Tuning MoSnSeS3 (P3m1) to a chosen mean nearest-neighbour distance by varying the pressure

We want to find the pressure that brings the mean nearest-neighbour distance of MoSnSeS3 (P3m1) to 2.5426 Å, give or take 0.0020 Å, using rVV10 in the unnamed code. Runs can be done at 0, 1.5, 3 and 6 GPa, but not at any setting in between or beyond.

The first run, at 0 GPa, gives 2.5598 Å.

The value we have is too high, and we know that pressure usually brings the atoms closer together. That points us to 3 GPa. This run gives 2.5423 Å. That meets the target of 2.5426 Å. The search is complete after two runs.